The aim is to find the number of layers at which MgCl2 (R-3m) has a minimum direct gap of 5.852 eV, within 0.020 eV. Method: PBE+D3(BJ) in GPAW. The search is limited to 1, 2, 3 and 4 layers, as runs at other settings are not possible.

First run: 1 layer, result 6.093 eV. Starting at the extreme setting left a value that is too high. Every remaining setting lies on one side. The next run uses 3 layers and gives 5.856 eV. That result is close enough to 5.852 eV. The search stops after two runs.